The elastic constant C12 is to be calculated, candidate by candidate, for 12 crystals that contain aluminium until one matches 42.1 GPa within 5.0 GPa. All runs use PW91 in VASP 6.6.1.

Earlier calculations give the volume per atom of each candidate:

| candidate | structure | volume per atom (Å³) |
|---|---|---|
| AlCo | CsCl type | 11.58 |
| AlAs | wurtzite | 23.52 |
| AlFe | CsCl type | 11.86 |
| AlCu2Ru | Heusler | 13.08 |
| AlGa2Sb3 | I-4m2 | 30.06 |
| AlN | zinc blende | 10.65 |
| AlGa2As3 | I-4m2 | 23.65 |
| AlB2As3 | I-4m2 | 16.91 |
| AlNi | CsCl type | 12.09 |
| AlAs | zinc blende | 23.52 |
| AlRu | CsCl type | 13.59 |
| AlB2N3 | I-4m2 | 7.39 |

Among crystals that contain aluminium, previous calculations indicate that those with a larger volume per atom tend to have a lower elastic constant C12. The search uses this trend. For AlN, the first candidate, the elastic constant C12 comes out as 150.1 GPa. The result exceeds the target. We turn to AlAs (wurtzite), whose volume per atom is larger at 23.52 Å³, and obtain 45.4 GPa. After two runs, this crystal is identified as the one sought.